Using PBEsol in VASP 6.6.1, we look for the biaxial strain in the (0001) plane at which Al2Co2Cu (R-3m) reaches a maximum atomic spin moment of 1.062 μB, allowing a deviation of 0.005 μB. These calculations start from structures relaxed with PBE, not with the method used for the properties themselves. Runs exist for -3.6, -2.4, -1.2 and 0 % and for no other settings, so the question has to be answered on this grid.

Our first run is at 0 %. It gives 1.098 μB. Since the first run, made at the end of the range, gave a value that was too high, every setting that could lower it lies on the same side. We take -2.4 % next and find 1.032 μB. Drawing a straight line through the last two results, we expect the target near -1.3 %. We run the closest available setting, -1.2 %, and obtain 1.064 μB. This agrees with the target within the tolerance, which concludes the search.

Each run mentioned above appears in the table that follows, in the sequence in which it was carried out.

\begin{tabular}{lr}
\hline
strain (\%) & max. spin moment of an atom (μB) \\
\hline
0 & 1.098 \\
-2.4 & 1.032 \\
-1.2 & 1.064 \\
\hline
\end{tabular}